Looking through lutetium-doped crystals for a given change in volume per atom

Goal: a change in volume per atom of 7.5 %, within 0.2 %, among 15 lutetium-doped crystals. The change in volume per atom comes from r2SCAN calculations in VASP, one candidate at a time. Below, the candidates are listed with their distance to the site's neighbours, taken from earlier calculations.

```
candidate  crystal structure                      defect  mean distance to neighbours (Å)
Pt                       fcc  Lu-doped, cell of 36 atoms                            2.811
La2YAlO6                 R-3  Lu-doped, cell of 40 atoms                            2.188
ZrSiO4              I4_1/amd  Lu-doped, cell of 48 atoms                            2.285
TiPtGe          half-Heusler  Lu-doped, cell of 24 atoms                            2.698
ScIr2            cubic Laves  Lu-doped, cell of 24 atoms                            3.116
WO3                   P4/ncc  Lu-doped, cell of 32 atoms                            2.115
Na3CaYSe4              P-43m  Lu-doped, cell of 36 atoms                            2.724
MoP                  WC type  Lu-doped, cell of 36 atoms                            2.571
CdSe                wurtzite  Lu-doped, cell of 36 atoms                            2.685
SrSiO3      cubic perovskite  Lu-doped, cell of 40 atoms                            2.531
PbTe               rock salt  Lu-doped, cell of 32 atoms                            3.103
MgO                rock salt  Lu-doped, cell of 54 atoms                            2.182
MgO2                    Pa-3  Lu-doped, cell of 48 atoms                            2.204
Ca2SiCO6                 R32  Lu-doped, cell of 40 atoms                            2.254
LaY3Se4                Pm-3m  Lu-doped, cell of 32 atoms                            2.796
```

For lutetium-doped crystals, those whose distance to the site's neighbours is larger have mostly had a change in volume per atom that is smaller, according to earlier results. That guides which candidate comes next.

1. I start with Lu-doped LaY3Se4, which gives −1.7 %.
2. Too low, so I pick Lu-doped WO3, whose distance to the site's neighbours is smaller at 2.115 Å. Its result is 7.5 %.

With this, the crystal that meets the target of 7.5 % is found, and the search ends.